Matching of a target formation energy within a set of crystals with the rutile structure

The task is to identify which of 8 crystals with the rutile structure has a formation energy of -0.60 eV/atom within 0.10 eV/atom. Candidates are calculated one after another with LDA, using SIESTA 5.4.2. Earlier calculations provide the volume per atom of every candidate, as summarised in the table below.

```
candidate  volume per atom (Å³)
WO2                      10.746
PbSe2                    30.121
PbO2                     14.246
GeS2                     19.603
MgF2                     10.577
PbS2                     26.104
VO2                       9.386
SiS2                     17.020
```

Earlier results for crystals with the rutile structure show that those with a larger volume per atom mostly have a higher formation energy. This was used to guide the choice of candidates.

For WO2, the first candidate, the formation energy is calculated to be -2.34 eV/atom.

This result is too low, so a crystal with a larger volume per atom is taken next: GeS2, with a volume per atom of 19.603 Å³. It gives -0.18 eV/atom.

From a linear estimate, a volume per atom of about 17.881 Å³ is expected to give the target. The calculation is therefore performed for SiS2 (17.020 Å³), the closest remaining candidate, giving -0.59 eV/atom.

This is within the tolerance of the target, -0.60 eV/atom, and this crystal is therefore identified as the one sought. The search ended after three runs.